### Finding the biaxial strain in the (0001) plane that gives SiC (R3m) a chosen strain normal to the plane

The aim is to find the biaxial strain in the (0001) plane that gives SiC (R3m) a strain normal to the plane of 0.41 %, to within 0.04 %. Runs with PET-MAD-S 1.6 in UPET settle the question. Runs are available only at the following settings: -2, -1, +1 and +2 %.

The search starts at −1 %, which gives 0.22 %.

So far the result is too low. It is known that a crystal that is stretched in a plane usually gets thinner across it, which points the search toward −2 %. That run gives 0.44 %. The result lies within the tolerance, and the search is finished.